## Mean nearest-neighbour distance across crystals of space group R3m and the search for a target value

Among 12 crystals of space group R3m, I looked for one with a mean nearest-neighbour distance of 2.66 Å to within 0.02 Å. The calculations were done with GFN1-xTB in tblite, one candidate at a time. Here are the candidates with their mean atomic masses, which are known in advance:

```json
[
  {"candidate": "Si6SnC7", "mean atomic mass (u)": 26.5},
  {"candidate": "Ga4SbAsP4", "mean atomic mass (u)": 59.9},
  {"candidate": "Al5In2P7", "mean atomic mass (u)": 41.5},
  {"candidate": "Al4GaBiAs4", "mean atomic mass (u)": 68.6},
  {"candidate": "In5SbAs4", "mean atomic mass (u)": 99.6},
  {"candidate": "Ga5SbP4", "mean atomic mass (u)": 59.4},
  {"candidate": "AlIn6P7", "mean atomic mass (u)": 66.6},
  {"candidate": "TiSi4C5", "mean atomic mass (u)": 22.0},
  {"candidate": "W4SeS7", "mean atomic mass (u)": 86.6},
  {"candidate": "Si9GeSn6", "mean atomic mass (u)": 64.9},
  {"candidate": "Ga5As4P", "mean atomic mass (u)": 67.9},
  {"candidate": "HfSi4PbN8", "mean atomic mass (u)": 43.6}
]
```

For crystals of space group R3m, earlier results suggest that the mean atomic mass and the mean nearest-neighbour distance mostly rise together: a higher mean atomic mass tends to mean a larger mean nearest-neighbour distance. I chose the candidates with this in mind.

I started with Ga5As4P, which gave 2.48 Å. The value is too low, so the next choice was Al4GaBiAs4, whose mean atomic mass is higher at 68.6 u. It came out at 2.49 Å. Too low, so the search moved to a higher mean atomic mass. The next candidate, W4SeS7 with 86.6 u, gave 2.42 Å. Here the rule of thumb failed: W4SeS7 moved the result away from the target. Other things besides the mean atomic mass play a part, and the search went on. Since the result is below the target, I moved to a higher mean atomic mass and took In5SbAs4 (99.6 u), which gave 2.65 Å. That matches the target of 2.66 Å within the tolerance, so this is the crystal I was looking for. It took four runs to find it.